# Screening films that contain selenium for a target electron affinity

Among 11 films that contain selenium, we look for an electron affinity of 3.210 eV, to within 0.090 eV, running PBE in GPAW 26.7.0 for one candidate after another.

Each candidate's band gap, known from earlier calculations, is shown in the table.

| candidate | crystal structure | film | band gap (eV) |
|---|---|---|---|
| Li3LaSeC(11-20) | P3m1 | 8.1 Å | 1.124 |
| Si3Se2O4(100) | – | 8 Å, Se at the surface | 3.424 |
| ZnHgSeS(11-20) | P3m1 | 8.3 Å | 1.378 |
| Cd4Se3S(010) | Cm | 6.5 Å | 1.756 |
| In4SeS5(100) | C2 | 4.9 Å | 0.784 |
| TeSe(100) | C2 | 11.0 Å | 0.715 |
| ZrCdSeC(11-20) | P3m1 | 6.0 Å | 1.008 |
| Mg2SeS(11-20) | P3m1 | 10.4 Å | 3.030 |
| CoAuSe2C2(010) | Pc | 5.6 Å | 0.147 |
| ZnBeSe2(11-20) | P3m1 | 7.7 Å | 2.658 |
| Cd2TeSe(10-10) | – | 8 Å, Te at the surface | 0.991 |

Earlier results for films that contain selenium show that those with a larger band gap mostly have a smaller electron affinity. This guides the choice.

1. Starting with ZnHgSeS(11-20) gives 4.484 eV.
2. With the value too high, ZnBeSe2(11-20) is tried next for its larger band gap of 2.658 eV. Result: 3.268 eV.

With a result matching 3.210 eV, this crystal is the one looked for. It took two runs.